I want to find, among 12 crystals that contain indium, one with a minimum direct gap of 1.06 eV within 0.07 eV. Each candidate is calculated separately with PBEsol in Quantum ESPRESSO. Earlier calculations give the formation energy of each candidate, as listed below.

| candidate | formation energy (eV/atom) |
|---|---|
| GaIn2P3 (Imm2) | -0.263 |
| GaIn4As2P3 (Imm2) | -0.214 |
| AlIn3P4 (P-4m2) | -0.292 |
| Ga5In3N8 (P3m1) | -0.328 |
| GaIn2B3N6 (Cm) | -0.325 |
| ScInSi2O7 (C2) | -2.804 |
| Y2ScInN4 (R3m) | -1.397 |
| Sc2Al2InN5 (C2/m) | -1.245 |
| In8AsP7 (Fmm2) | -0.200 |
| YInN2 (Cmmm) | -0.869 |
| Sc2GaInN4 (Cm) | -1.000 |
| In5AsP4 (R3m) | -0.202 |

Among crystals that contain indium, a higher formation energy has mostly gone with a smaller minimum direct gap in earlier results, and this guides my choice.

1. I begin with Y2ScInN4 and get a minimum direct gap of 1.43 eV.
2. The value is too high, so the next candidate is Sc2GaInN4, with a higher formation energy of -1.000 eV/atom. It yields 1.49 eV.
3. With Sc2GaInN4 I went further from the target, contrary to the rule of thumb. The formation energy alone does not decide the matter, and I go on. To bring the value down I need a higher formation energy, so I calculate YInN2 (-0.869 eV/atom) and find 0.99 eV.

This crystal meets the requirement, and the search ends.